Using PBE in GPAW, we look for the pressure that gives InCuO2 (P4mm) a lattice parameter a of 3.934 Å, within 0.006 Å. Only a discrete set of settings can be examined here, namely 0, 4, 8, 12 and 16 GPa.

At 0 GPa, the starting point, the result is 4.013 Å. The value so far is too high. Since pressure usually shortens the lattice parameters, the next setting lies on the side that corrects this, and it is 4 GPa. It gives 3.964 Å. A straight line through the last two points meets the target at about 6.4 GPa. The nearest available setting, 8 GPa, yields 3.936 Å. The target of 3.934 Å is thus met within the tolerance, and the search ends.